### Finding the biaxial strain in the (100) plane that gives AlCu2Ag2 (Immm) a chosen density

The aim here is to find the biaxial strain in the (100) plane at which the density of AlCu2Ag2 (Immm) reaches 8.57 g/cm³, to within 0.02 g/cm³. This was done with calculations using r2SCAN in VASP. It should be said that runs could only be carried out at -2.4, -1.2, 0, +1.2 and +2.4 %, and no intermediate settings were considered.

I started at 0 %, which gives 8.49 g/cm³.

It is known that stretching a crystal usually lowers its density. As the result up to this point was too low, this pointed towards −1.2 %, which gave 8.57 g/cm³. Since this is within the tolerance, the search stopped at this point, having taken two runs.